### Finding the pressure at which TiSi2GeO8 (P-1) reaches a target lattice parameter c

At which pressure does the lattice parameter c of TiSi2GeO8 (P-1) come to 5.045 Å, within 0.006 Å? This is determined with PET-OMAD-S in UPET. The accessible settings are limited to 0, 4, 8, 12 and 16 GPa.

At 0 GPa, the first run yields 5.157 Å.

The result is too high. It is known that pressure usually shortens the lattice parameters, which points to 8 GPa. The run at 8 GPa gives 5.098 Å.

A linear estimate from the last two runs puts the target at about 15.2 GPa. The nearest setting available is 16 GPa, which gives 5.046 Å.

This is within tolerance of the target, and the search ends.